We are looking among 13 crystals that contain oxygen for one with a density of 4.996 g/cm³, give or take 0.100 g/cm³. Each candidate is calculated separately with LDA in SIESTA.

The mean atomic mass of each candidate is already known and listed here.

| candidate | structure | mean atomic mass (u) |
|---|---|---|
| MnAsO3 | R3m | 35.6 |
| In2CO | P-6m2 | 64.4 |
| CdSn5O6 | Pmm2 | 66.8 |
| Ir2WMoO10 | Cm | 58.9 |
| MgHf2ZnO6 | R3 | 54.3 |
| BaSrTi2O6 | P4mm | 41.7 |
| Zn6WO8 | Fm-3m | 46.9 |
| GeSnO4 | I4_1/a | 42.6 |
| ZrTiO4 | I-4m2 | 33.8 |
| ScNbSiGeO8 | I-4m2 | 30.5 |
| LiFeNO4 | Pnma | 20.1 |
| SrO | rock salt | 51.8 |
| Li2TaNbO6 | R-3 | 38.4 |

We can use what is known for crystals that contain oxygen. In earlier results, those with a higher mean atomic mass mostly had a higher density, so that is how we pick.

1. Starting with Zn6WO8, we get 7.537 g/cm³.
2. That is too high, so the next pick has a lower mean atomic mass: LiFeNO4, at 20.1 u. It gives 3.851 g/cm³.
3. A linear estimate through the last two points suggests a mean atomic mass near 28.4 u. ScNbSiGeO8, with 30.5 u, is the nearest candidate left, and it gives 4.796 g/cm³.
4. A straight line through the last two results puts the target at a mean atomic mass of about 32.7 u. The nearest remaining candidate is ZrTiO4, at 33.8 u, and it gives 4.487 g/cm³.
5. The result for ZrTiO4 moved away from the target, against the rule of thumb, so mean atomic mass is not all that counts. We continue. Since that is too low, we choose Li2TaNbO6, with a higher mean atomic mass of 38.4 u, and obtain 6.211 g/cm³.
6. The linear estimate from the last two results is a mean atomic mass of about 35.2 u. Of those left, MnAsO3 is nearest at 35.6 u: 4.950 g/cm³.

So this crystal is the one we were looking for.